Using VASP 6.6.1 with r2SCAN+D3(BJ), we change the share of Se replaced by Te for Sb4Se3S3 (P2_1/m) until its formation energy lies within 0.006 eV/atom of −0.327 eV/atom. You can run the calculation at 0, 16.7, 66.7, 83.3 and 100 %, but at no other setting.

We start at 83.3 % and obtain −0.229 eV/atom. Too high. With a single point the direction is unknown, so we try 100 %, which gives −0.213 eV/atom. The last step went the wrong way, so the next run is on the other side, at 66.7 %: −0.248 eV/atom. The step was in the right direction but fell short. Continuing to 16.7 % gives −0.308 eV/atom. From a straight line through the last two points, the target lies at about 1 %. At 0 %, the nearest available setting, the run gives −0.330 eV/atom. That meets the target −0.327 eV/atom within the tolerance. Search complete after five runs.